This section searches 8 crystals with the antifluorite structure for one whose Fermi velocity equals 11.32 ×10⁵ m/s, allowing a deviation of 0.04 ×10⁵ m/s. Each candidate is calculated separately in VASP with LAK.

Values of the mean atomic mass, available beforehand for every candidate, are collected in the table below.

```
candidate,mean atomic mass (u)
Ga2Au,112.14
Al2Au,83.64
In2Pt,141.57
Al2Pt,83.01
Ga2Pt,111.51
Al2Pd,53.46
V2Ni,53.53
Ga2Pd,81.96
```

Among crystals with the antifluorite structure, a higher mean atomic mass has generally been found to accompany a higher Fermi velocity in earlier results. The selection of candidates is guided accordingly.

Starting with V2Ni, the calculated Fermi velocity is 2.31 ×10⁵ m/s. Since the result falls short of the target, the next candidate is chosen with a higher mean atomic mass. This is In2Pt, with a mean atomic mass of 141.57 u, and its calculation yields 11.47 ×10⁵ m/s. To lower the result, a candidate with a lower mean atomic mass is selected, namely Ga2Au (112.14 u). It yields 11.40 ×10⁵ m/s. Linear estimation from the two latest results indicates a mean atomic mass of about 78.51 u. Of those remaining, Ga2Pd (81.96 u) is the nearest, and it gives 11.29 ×10⁵ m/s. The deviation from the target lies within the tolerance. This crystal is accordingly the one sought, found after four runs.